### How the volume per atom of Rb2KInF6 (Fm-3m) depends on biaxial strain in the (001) plane

We want the biaxial strain in the (001) plane at which Rb2KInF6 (Fm-3m) has a volume per atom of 19.967 Å³, give or take 0.080 Å³. I used r2SCAN in VASP to find it. Any run would have to use one of 0, +1.2, +2.4 and +3.6 %.

I started at +1.2 %. That gives 19.389 Å³.

Right now the value is too low. Since stretching a crystal usually gives it more volume, I moved to +2.4 %. The value there is 19.787 Å³.

The direction was right, the distance too short. The next run, at +3.6 %, gives 20.192 Å³.

The search ends without a match. The results for +2.4 % and +3.6 % bracket 19.967 Å³, and there is no setting between these two. Still, neither is close enough. I would report +2.4 %, which gives 19.787 Å³ and is the closer of the two. A linear estimate puts the crossing at about +2.9 %.